Finding the right strain along a shortest lattice vector under uniaxial stress for a chosen minimum direct gap in BiIO (single layer)

At which strain along a shortest lattice vector under uniaxial stress does the minimum direct gap of BiIO (single layer) reach 3.36 eV, within 0.02 eV? Calculations with PBE0@PBE in GPAW can answer this. These calculations start from structures that were already relaxed with LDA. Runs were possible at a fixed set of settings only. These were 0, +1, +2 and +3 %.

We start at +2 %. The result is 3.47 eV. That is too high. One run does not show which way to go, so we try +1 %. It gives 3.58 eV.

A straight line through the last two runs hits the target at about +3.0 %. The nearest available setting is +3 %. It gives 3.36 eV. The target is reached, and the search ends after three runs.